For a set of 8 crystals that contain nitrogen, the task is to find one with a minimum direct gap of 1.779 eV, within 0.080 eV. Candidates are calculated one by one with revTPSS in VASP 6.6.1.

The mean nearest-neighbour distance of each candidate is known from earlier calculations and is listed in the table below.

| candidate | mean nearest-neighbour distance (Å) |
|---|---|
| YSc3In4N8 (P3m1) | 2.150 |
| Al2Ga3BN6 (Cm) | 1.800 |
| AlN (rock salt) | 2.028 |
| GaAlN2 (P3m1) | 1.915 |
| ZrCdN2 (R-3m) | 2.294 |
| MgGeN2 (P2_1/c) | 1.905 |
| Sn3N4 (Fd-3m) | 2.131 |
| Y3AlInN5 (R3m) | 2.332 |

Earlier results for crystals that contain nitrogen show that those with a larger mean nearest-neighbour distance mostly have a smaller minimum direct gap. This was used to guide the choice of the next candidate.

AlN is calculated first, with a result of 5.621 eV. The result is above the target, so we choose a crystal with a larger mean nearest-neighbour distance, namely Y3AlInN5 (2.332 Å). It gives 1.437 eV. A straight line through the last two results suggests a mean nearest-neighbour distance near 2.307 Å. Of those remaining, ZrCdN2 (2.294 Å) is closest, and it gives 2.243 eV. The closest result in this search was 1.437 eV for Y3AlInN5. Based on the rule used and on all results so far, the wanted crystal needs a mean nearest-neighbour distance between 2.294 Å and 2.332 Å, and none of the remaining candidates has one. The search therefore ends without finding it.